We want to find the strain along [001] under uniaxial stress at which the density of LuAuSn (half-Heusler) reaches 11.41 g/cm³, within 0.01 g/cm³. We answer this with calculations using PET-OMAD-S in UPET. Only the following settings are possible for the runs: -1.6, -0.8, 0, +0.8 and +1.6 %.

At 0 %, the first run gives 11.49 g/cm³.

It is known that stretching a crystal usually lowers its density. The current value is too high, so the next setting was +1.6 %. This run gave 11.42 g/cm³. This is within the tolerance, and the search is finished.